Share of Cd replaced by Hg as a means of setting the longitudinal speed of sound of ZnCd2Te3 (Cc)

Calculations with Stillinger-Weber, run in LAMMPS 22 Jul 2025, are used to locate the share of Cd replaced by Hg at which the longitudinal speed of sound of ZnCd2Te3 (Cc) comes to 3.31 km/s, with a tolerance of 0.03 km/s. Calculations are available at 25, 50, 75 and 100 % and at no other settings.

We begin at 25 %, where the calculation yields 3.39 km/s.

Too high a value from the first run, made at the end of the available range, leaves only one direction open. The next run therefore uses 50 % and gives 3.25 km/s. Both 25 % and 50 %, adjacent in the list of settings, give results on opposite sides of the target of 3.31 km/s, and neither is close enough. The nearer is 50 %, with 3.25 km/s. Interpolating linearly between them gives about 39 %.